Tuning the effective hole mass of WMoSe4 (P-3m1) by pressure

At what pressure is the effective hole mass of WMoSe4 (P-3m1) equal to 0.87 mₑ, within 0.01 mₑ? rev-vdW-DF2 calculations in VASP 6.6.1 give the answer. Runs are possible only at the following settings: 0, 1.5, 3 and 6 GPa.

At 0 GPa the result is 1.02 mₑ. Starting at the extreme setting left a value that is too high. Every remaining setting lies on one side. The next run uses 1.5 GPa and gives 0.94 mₑ. A linear estimate from the last two runs puts the target near 2.8 GPa. The closest setting, 3 GPa, gives 0.87 mₑ. The result lies within the tolerance, so no further run is needed.

For reference, the runs above are listed here in the order they were done.

| pressure (GPa) | hole mass (mₑ) |
|---|---|
| 0 | 1.02 |
| 1.5 | 0.94 |
| 3 | 0.87 |